Goal: which of 8 crystals of space group R3m has a minimum direct gap of 1.062 eV, within 0.060 eV? Minimum direct gap calculated one candidate at a time, with PBE+D3 in CP2K 2026.2. Relaxation was done separately, with PBE+D3(BJ).

Candidates and their mean atomic mass, known in advance:

```
candidate  mean atomic mass (u)
AlGaO3                       29
LiInNF                       39
Al2SeS                       41
In2SeS                       85
GaInSe2                      86
InSe                         97
SnPbAs2                     119
Ga2SeS                       63
```

Among crystals of space group R3m, earlier results link a higher mean atomic mass to a smaller minimum direct gap in most cases. The choice follows this.

1. Al2SeS first. Result: 2.415 eV.
2. Too high. Next comes InSe, whose mean atomic mass is higher at 97 u. Its result is 0.307 eV.
3. From the last two results, a straight line points to a mean atomic mass of about 77 u. Ran In2SeS (85 u): 0.463 eV.
4. This is below the target, so a crystal with a lower mean atomic mass is next: Ga2SeS, with 63 u. It gives 1.043 eV.

That matches the target of 1.062 eV. This is the crystal we looked for.